This entry searches for the pressure at which the band gap of TiWO5 (I4mm) is 0.757 eV, allowing 0.005 eV. vdW-DF-cx calculations in SIESTA supply the values. The calculations can be set up at 0, 1.5, 3 and 6 GPa, and at no other settings.

I start at 0 GPa, which gives 0.659 eV. The starting point was the extreme setting, and the value it produced was too low. Because no setting lies further out, the remaining candidates are all on one side. Running 3 GPa gives 0.708 eV.

Linearly, the last two runs point to about 6.0 GPa. The run at 6 GPa, as close as the settings allow, gives 0.760 eV. That is close enough to the target of 0.757 eV, and the search stops after three runs.